Among crystals of the Cu3Au type, one with the right Debye temperature

One by one, 13 crystals of the Cu3Au type can be calculated with r2SCAN in VASP 6.6.1. The question is which of them has a Debye temperature of 325 K, within 10 K.

Each candidate's mean nearest-neighbour distance has been calculated before. The values are as follows.

```
candidate,mean nearest-neighbour distance (Å)
Ni3Ge,2.50
NbCd3,3.03
Cu3Au,2.64
CeSn3,3.32
Mn3Fe,2.44
Ti3Hg,2.92
CaTl3,3.41
CdPt3,2.84
HfIr3,2.79
PdPt3,2.78
LaIn3,3.37
Pt3Ge,2.78
BaIn3,3.53
```

Within crystals of the Cu3Au type, earlier results link a larger mean nearest-neighbour distance to a lower Debye temperature in most cases. That link steers the choice. The first candidate is CeSn3, with a Debye temperature of 233 K. That is too low, so the next candidate should have a smaller mean nearest-neighbour distance: NbCd3, at 3.03 Å. It gives 296 K. A linear estimate from the last two results points to a mean nearest-neighbour distance near 2.90 Å. The closest remaining candidate is Ti3Hg, with 2.92 Å, and its result is 331 K. This crystal meets the target, and the search stops here.